Target: a defect formation energy of 1.750 eV, within 0.200 eV, among 10 point defects in crystals that contain aluminium. Each candidate is calculated with r2SCAN in VASP 6.6.1, one after the other. The following table lists the maximum shift of a host atom for each candidate, taken from earlier calculations.

```
candidate,crystal structure,defect,max. shift of a host atom (Å)
ScAl2,cubic Laves,"C interstitial, cell of 25 atoms",0.3
Al2InSb3,I-4m2,"In-on-Al antisite, cell of 30 atoms",0.1
Al2CoRh,P4/mmm,"Rh-on-Co antisite, cell of 32 atoms",0.0
AlIn4P5,R3m,"P vacancy (site 2 of 5), cell of 29 atoms",0.5
AlGa2As3,Cmc2_1,"Ga-on-Al antisite, cell of 24 atoms",0.0
Al4Ga2As3N3,P3m1,"N vacancy (next to 4 Al), cell of 35 atoms",0.6
Al3Ga2P5,Cm,"P vacancy (site 4 of 5), cell of 29 atoms",0.2
AlGa2In2As5,Cm,"Al-on-Ga antisite (site 2 of 2), cell of 30 atoms",0.0
TiAl,WC type,"Al vacancy, cell of 35 atoms",0.0
AlIn5As6,P3m1,"Al interstitial, cell of 37 atoms",0.7
```

Earlier results for point defects in crystals that contain aluminium show that those with a larger maximum shift of a host atom mostly have a higher defect formation energy. The search uses this to choose the next candidate.

The first run, for the N vacancy in Al4Ga2As3N3, yields a defect formation energy of 3.692 eV. Since the value is above the target, a crystal with a smaller maximum shift of a host atom is chosen next. This is the C interstitial in ScAl2, at 0.3 Å, and it gives 1.627 eV. This crystal meets the target of 1.750 eV, found after two runs.